## Crystals of space group R-3m that contain tungsten screened for a target formation energy

A crystal with a formation energy of -0.2436 eV/atom (tolerance 0.0200 eV/atom) is sought among 9 crystals of space group R-3m that contain tungsten. Each candidate is calculated in turn, using PBEsol in VASP. The mean atomic mass, already known, is listed for each candidate:

```
candidate   mean atomic mass (u)
TiWSi2                     71.97
TiW3                      149.85
Ta2Co9W                    89.68
Ti2V2WC5                   44.15
Ta2Nb2WSi5                 87.20
Ta2Nb2WC5                  79.16
Ta2Nb2WGe5                109.47
Ti3W                       81.86
AgW                       145.86
```

Previous results show that, for crystals of space group R-3m that contain tungsten, the mean atomic masses and formation energies mostly rise together: a higher mean atomic mass goes with a higher formation energy. The choice was made accordingly.

Ta2Nb2WC5 is calculated first: -0.4889 eV/atom.

This is too low, so a crystal with a higher mean atomic mass is taken next: Ta2Nb2WGe5, with 109.47 u. It gives 0.1326 eV/atom.

From a straight line through the latest two points, a mean atomic mass of about 91.12 u is expected. Ta2Co9W (89.68 u) is calculated next: -0.2358 eV/atom.

With this result the search ends, since this crystal is the one being looked for.